### Searching crystals that contain bismuth for a given effective electron mass

The task is to find, among 12 crystals that contain bismuth, one whose effective electron mass is 0.15 mₑ within 0.03 mₑ. The effective electron mass comes from LDA calculations in Quantum ESPRESSO 7.5, run for one candidate at a time.

The minimum direct gap of each candidate is already known from earlier calculations:

| candidate | structure | minimum direct gap (eV) |
|---|---|---|
| Li2NbBiO6 | R3 | 1.66 |
| NaBiO3 | R3c | 0.64 |
| Ba3NaBiO6 | R-3c | 2.24 |
| TaPb2BiO6 | Fm-3m | 0.73 |
| LiBiF4 | R-3m | 4.22 |
| AgBiF4 | R-3m | 2.17 |
| NbBiC2 | R3m | 1.06 |
| Ba2TaBiO6 | Fm-3m | 2.55 |
| CsBiF6 | R-3 | 3.17 |
| TaBiC2 | R3m | 1.28 |
| YGaBiN3 | P3m1 | 0.50 |
| Ba6Na2BiSbO12 | R-3 | 2.33 |

The choice follows a trend seen in earlier results for crystals that contain bismuth: those with a larger minimum direct gap mostly have a larger effective electron mass as well. The first candidate is Ba3NaBiO6, with an effective electron mass of 0.53 mₑ. That is too high, so the next pick has a smaller minimum direct gap: NaBiO3, with 0.64 eV. It gives 0.58 mₑ. The value for NaBiO3 went away from the target despite its minimum direct gap, so that property alone does not settle it. The search goes on from here. To bring the value down, the next candidate has a smaller minimum direct gap: YGaBiN3 (0.50 eV). The result is 0.16 mₑ. That result is within the tolerance of the target, so this is the crystal the search was after.